Adjusting share of Si replaced by Sn to reach a specified mean nearest-neighbour distance in Si (diamond)

The aim is to find the share of Si replaced by Sn at which Si (diamond) has a mean nearest-neighbour distance of 2.70 Å, within 0.01 Å. Each run is a SevenNet-l3i5 calculation in SevenNet 0.13.0. The available settings are 0, 37.5, 62.5, 75 and 100 %, and runs at any other setting are not possible.

The search begins at 62.5 %, which gives 2.66 Å.

The value is too low, and a single point gives no direction. A second run at 0 % gives 2.37 Å.

A straight line through the last two runs reaches the target at about 71 %. The nearest available setting is 75 %, which gives 2.69 Å.

This is within the tolerance, and the search ends after three runs.